**Matching a wanted density of states near the Fermi level within crystals of space group Cmmm that contain iridium**

We are looking among 12 crystals of space group Cmmm that contain iridium for one with a density of states near the Fermi level of 1.37 states/eV per atom, give or take 0.05 states/eV per atom. Each candidate is calculated separately with PBEsol in VASP.

We already have the mean atomic mass of each candidate, shown below.

\begin{tabular}{lr}
\hline
candidate & mean atomic mass (u) \\
\hline
RhIrO4 & 60 \\
Al4CoPtIr2 & 93 \\
Al4NiCuIr2 & 77 \\
YCoIr4 & 153 \\
Al4CuPt2Ir & 94 \\
PtIrO4 & 75 \\
FeIr2Sn3 & 133 \\
Co3Ir & 92 \\
Fe2CoIr & 91 \\
Pt7Ir & 195 \\
AgIr3 & 171 \\
Co5Ir & 81 \\
\hline
\end{tabular}

Among crystals of space group Cmmm that contain iridium, a higher mean atomic mass has mostly gone with a higher density of states near the Fermi level in earlier results. That guides which candidate we try. The first candidate is Pt7Ir, and its density of states near the Fermi level comes out as 1.66 states/eV per atom. Above the target, so a lower mean atomic mass is next: AgIr3 with 171 u. Result: 1.55 states/eV per atom. The linear estimate from the last two results is a mean atomic mass of about 132 u. Of those left, FeIr2Sn3 is nearest at 133 u: 0.86 states/eV per atom. A linear estimate through the last two points suggests a mean atomic mass near 161 u. YCoIr4, with 153 u, is the nearest candidate left, and it gives 1.33 states/eV per atom. The search stops with this crystal, since it is the one we were looking for.